### Crystals that contain germanium screened by effective hole mass

Here the question is which of 10 crystals that contain germanium reaches an effective hole mass of 0.258 mₑ, give or take 0.060 mₑ. The effective hole mass is computed for one candidate at a time, with r2SCAN in the unnamed plane-wave code.

Earlier calculations provide the band gap of all candidates, listed here.

| candidate | band gap (eV) |
|---|---|
| ZnAg2GeTe2Se2 (P1) | 0.544 |
| MgZnGe2O6 (R3) | 3.813 |
| ZnAg2GeTe4 (I-4) | 0.410 |
| ZrSiGe2O8 (C2/m) | 3.017 |
| Ge3Se4O2 (P1) | 1.663 |
| GeC (zinc blende) | 1.898 |
| SiGeO4 (Pmn2_1) | 3.888 |
| Mg2GeSnS6 (R3) | 1.514 |
| Zr2GeO6 (P-3m1) | 2.694 |
| Hf2GeN4 (P-3m1) | 0.827 |

The choice is guided by earlier results for crystals that contain germanium, in which a larger band gap mostly goes with a larger effective hole mass.

We start with Ge3Se4O2, which gives 1.172 mₑ. The value is too high. ZnAg2GeTe4, whose band gap is smaller at 0.410 eV, comes next and gives 0.129 mₑ. We next take ZnAg2GeTe2Se2, whose band gap of 0.544 eV is closest to the linear estimate of 0.565 eV from the last two results. It gives 0.170 mₑ. The result lies below the target, so we pick Hf2GeN4, whose band gap of 0.827 eV is larger. Its result is 0.895 mₑ. The outcome of this search is negative. Based on the results in hand and on the rule that steered the choice of candidates, we expected the right crystal to have a band gap somewhere between 0.544 eV and 0.827 eV. The remaining candidates all lie outside that range, so no further run was set up. Of the crystals computed, ZnAg2GeTe2Se2 gave the nearest value, 0.170 mₑ.